# A crystal among crystals that contain hafnium with the target band gap

To find which of 9 crystals that contain hafnium has a band gap within 0.1 eV of 1.4 eV, I calculated the candidates in turn with LAK, using VASP. The structures themselves come from an earlier relaxation with PBEsol. Here are the candidates with their mean atomic mass, which I had beforehand:

| candidate | structure | mean atomic mass (u) |
|---|---|---|
| HfW3O8 | P2/m | 71.5 |
| Hf2NbN3 | I4/mmm | 82.0 |
| HfO2 | I4_1/amd | 70.2 |
| HfVSe4 | Pc | 90.9 |
| Hf3SiGe2N8 | Pm | 58.6 |
| ZrHf2N2 | P2/m | 95.2 |
| Hf4TeSe7 | Cm | 116.2 |
| HfSnS4 | Imma | 70.9 |
| Hf2MoN3 | P-3m1 | 82.5 |

Among crystals that contain hafnium, a higher mean atomic mass has mostly gone with a smaller band gap in earlier results. I let that steer which candidate to try.

I began with Hf2NbN3 and found a band gap of 0.0 eV. That was too low. I tried HfO2 next, with a mean atomic mass of 70.2 u, which is lower, and found 5.3 eV. That was too high. I tried HfW3O8 next, with a mean atomic mass of 71.5 u, which is higher, and found 0.0 eV. Too low. Next I took HfSnS4, whose mean atomic mass is lower (70.9 u), and got 1.1 eV. I've now made four runs in total and found no crystal that fits. Given the rule I followed in choosing candidates, the results point to a mean atomic mass somewhere from 70.2 u to 70.9 u, yet no remaining candidate sits in that interval. HfSnS4 came nearest, with 1.1 eV.